**Setting the density of ZnO (wurtzite): a search over pressure**

Target: a density of 6.17 g/cm³ for ZnO (wurtzite), within 0.02 g/cm³. Variable: pressure. Method: LDA in VASP. The available settings are limited to 0, 4, 8 and 12 GPa.

The search begins at 0 GPa, with a result of 5.91 g/cm³. Current result: too low. Because pressure raises the density, the search moves to 4 GPa. Result: 6.05 g/cm³. A straight line through the last two runs reaches the target at about 7.4 GPa. The nearest available setting, 8 GPa, gives 6.18 g/cm³. The target was 6.17 g/cm³. This result is within tolerance, and the search stops here.